This entry looks for the share of Hg replaced by Cd at which Zn5Hg3S8 (Pm) has a formation energy of -0.659 eV/atom, within 0.010 eV/atom. The runs use LDA in VASP. The settings that can be computed are 0, 33.3, 66.7 and 100 %.

First run: -0.734 eV/atom at 66.7 %. The result is too low. With only one point, the direction is unknown. A second run at 100 % gives -0.790 eV/atom. A linear estimate from the last two runs puts the target near 22 %. The run is made at 33.3 %, the closest available setting. The result is -0.679 eV/atom. The last change moved the value the right way. Going further, to 0 %, gives -0.623 eV/atom. The search ends without a match. The target of -0.659 eV/atom falls between the results for the neighbouring settings 0 % and 33.3 %. Neither result is within the tolerance. The best is 33.3 %, with -0.679 eV/atom. A straight line between them would reach the target at about 21 %.